## Minimum direct gap across crystals that contain silicon

We look for a crystal among 13 crystals that contain silicon with a minimum direct gap of 6.42 eV. A deviation of up to 0.20 eV is accepted. Each candidate is calculated separately with SIESTA at the PBE level. Before these calculations, all structures had been relaxed with PBEsol.

The table below gives the known mean atomic mass of each candidate.

| candidate | structure | mean atomic mass (u) |
|---|---|---|
| SiO2 | rutile | 20.03 |
| SiGePb2O8 | Pm | 53.59 |
| In8SiGeO16 | P-1 | 49.05 |
| Zr2SiGeO8 | Cmmm | 34.26 |
| ZrSi2O6 | C2 | 27.04 |
| Mg2SiSnN4 | I-4 | 31.43 |
| ZrSiGe2O6 | P4/mmm | 36.06 |
| Sr3TaIn3Si2O14 | P321 | 46.45 |
| Si2GeN4 | Cc | 26.40 |
| ZnSiO3 | Imm2 | 28.29 |
| SiCO4 | C222_1 | 17.35 |
| NbAlSi2O8 | I-4m2 | 25.34 |
| ZnCdSiGeO6 | R3 | 37.45 |

Earlier results for crystals that contain silicon show a trend. Those with a higher mean atomic mass mostly have a smaller minimum direct gap. We use this to guide the choice. We start with ZnCdSiGeO6. The result is 2.54 eV. This is too low. So we pick a crystal with a lower mean atomic mass: SiCO4, at 17.35 u. It gives 6.49 eV. This crystal matches the target within the tolerance. The search is done.